Which biaxial strain in the (0001) plane yields the wanted band gap for HfS2 (CdI2 type)

At what biaxial strain in the (0001) plane does HfS2 (CdI2 type) have a band gap of 2.22 eV, within 0.02 eV? PBE0 runs in PySCF 2.15.1 are used to find out. These calculations used structures already relaxed with PBE+D3(BJ). Runs are possible only at -3, -1.5, 0, +1.5 and +3 %.

Starting at +3 % yields 2.62 eV. Already at an end of the range, the first run gave a value that is too high. That leaves settings on one side only. Next is +1.5 %, which gives 2.54 eV. Drawing a straight line through the last two results puts the target at about −4.5 %. The run at −3 %, the nearest setting, gives 2.21 eV. Here the search ends, since the result is within the tolerance.